**Control of the strain along [010] under uniaxial stress to set the maximum zone-centre phonon frequency without LO shift of TiSnO4 (Pnc2)**

The target is a maximum zone-centre phonon frequency without LO shift of 761.8 cm⁻¹ ± 0.5 cm⁻¹ for TiSnO4 (Pnc2). The strain along [010] under uniaxial stress is varied and each setting is evaluated with PBE in VASP 6.6.1. Calculations are available only at the following settings: -2.4, -1.6, -0.8 and 0 %.

Starting at 0 %, the calculation returns 751.9 cm⁻¹.

With the first result, obtained at the end of the range, lying below the target, the remaining candidates all lie on one side. -1.6 % follows and yields 758.4 cm⁻¹.

From a straight line through the last two runs, the target lies at about -2.44 %. The run at -2.4 %, the closest available setting, gives 761.5 cm⁻¹.

The target of 761.8 cm⁻¹ is thus reached within tolerance after three runs.